Among 11 crystals of four elements, the aim was an effective electron mass of 1.613 mₑ to within 0.060 mₑ. Each candidate was calculated in turn with AM05 in SIESTA. Values of band gap for all candidates were already available from earlier calculations:

| candidate | band gap (eV) |
|---|---|
| Sc2AlBiO6 (R-3) | 2.86 |
| Cs2GeSnCl6 (Pm) | 3.23 |
| ZnCd3Te3Se (Amm2) | 0.75 |
| Mg3Zn3TeSe5 (P31m) | 1.92 |
| Al6GaAs6N (Cm) | 0.61 |
| ScAl2In3N6 (P31m) | 1.39 |
| Li2BiSbO6 (R3) | 1.34 |
| LiAl2AgTe4 (I-4) | 1.89 |
| Al2In3BN6 (Cm) | 1.10 |
| CsTl3Pb4Br12 (Pm) | 2.66 |
| BaSrZr2O6 (Amm2) | 3.12 |

In earlier results for crystals of four elements, the effective electron mass was mostly larger when the band gap was larger. The candidates were chosen with this in mind.

The effective electron mass of CsTl3Pb4Br12, the first candidate, was 0.462 mₑ. The result was below the target, so Cs2GeSnCl6 came next, at a larger band gap of 3.23 eV. It gave 2.961 mₑ. From a straight line through the two latest results, the target lay near a band gap of 2.92 eV. We took Sc2AlBiO6, at 2.86 eV, and obtained 1.578 mₑ. This was the crystal the search had been looking for, found after three runs.